Search over biaxial strain in the (0001) plane for a chosen band gap of ZnS (P6_3mc)

Calculations with HSE06@PBE in GPAW 26.7.0 are used to find the biaxial strain in the (0001) plane at which ZnS (P6_3mc) has a band gap of 3.287 eV, within 0.010 eV. A prior relaxation with PBEsol provided the crystal structures for these calculations. Calculations can be performed at 0, +0.5, +1 and +1.5 % only.

A first calculation at 0 % gives 3.420 eV. With the first run at an end of the range and its value too high, only one direction is left to explore. The workflow continues with +1 %: 3.292 eV. That lies within the tolerance, which ends the search.